Adjusting biaxial strain in the (0001) plane to reach a target density in In5Sb2As2P (R3m)

This search looks for the biaxial strain in the (0001) plane that brings the density of In5Sb2As2P (R3m) to 5.13 g/cm³ within 0.02 g/cm³. All runs use PET-OMat-S in UPET 0.3.1. The available settings are -3, -1.5, 0, +1.5 and +3 %, and runs at settings in between are not possible.

At 0 %, the first result is 5.23 g/cm³.

Our value at this stage is too high, and stretching a crystal usually lowers its density. The next setting is therefore +1.5 %, with a result of 5.12 g/cm³.

Here the result falls within the tolerance around the target 5.13 g/cm³, and the search ends.